The task is to find the strain along [010] under uniaxial stress at which Ta2O5 (Pmm2) has a transverse strain of -0.27 %, to within 0.03 %. Each run uses PET-OMat-S+D3(BJ) in UPET 0.3.1. Runs can only be done at -1.6, -0.8, +0.8 and +1.6 %. Nothing in between is available.

At -1.6 %, the first calculation yields 0.32 %. So far the result is too high. It is known that a crystal that is stretched in one direction usually shrinks across it. This points to +0.8 % as the next setting, and it gives -0.15 %. Joining the last two results by a straight line gives about +1.41 % for the target. At +1.6 %, the nearest setting, the result is -0.29 %. That is close enough to the target of -0.27 %, so the search stops here after three runs.